The task is to find, among 14 crystals that contain indium, a crystal whose minimum direct gap is 2.7 eV within 0.1 eV. Each candidate is calculated in turn with PBE, using Quantum ESPRESSO. The geometries are those obtained by relaxing each crystal with PBEsol.

Each candidate comes with its mean atomic mass, which is already known:

```
candidate    structure  mean atomic mass (u)
Al2GaIn3N6        P3m1                    46
ScAl2InN4          R3m                    34
LaIn2N3          P-3m1                    68
YSc3InN5           R3m                    41
MgAlInO4          Imma                    33
Sc2InN3           Immm                    41
Y2Sc2GaInN6         C2                    45
ScGaIn2O6        P-6m2                    44
Ga2InBiO6        P-3m1                    56
AlInAsP           P3m1                    62
GaInO3             R-3                    47
Ga2InAsP2        I-4m2                    65
AlInCd3O6          R3m                    52
GaInO3        P6_3/mmc                    47
```

For crystals that contain indium, earlier results link mean atomic mass and minimum direct gap: where the mean atomic mass is higher, the minimum direct gap is mostly smaller. This trend guides the choice.

The calculation for Sc2InN3, the first candidate, gives 1.7 eV. The value falls short of the target. A crystal with a lower mean atomic mass is next, MgAlInO4 with 33 u, and it gives 2.7 eV. Its value matches the target of 2.7 eV within the tolerance, so this is the crystal we were looking for.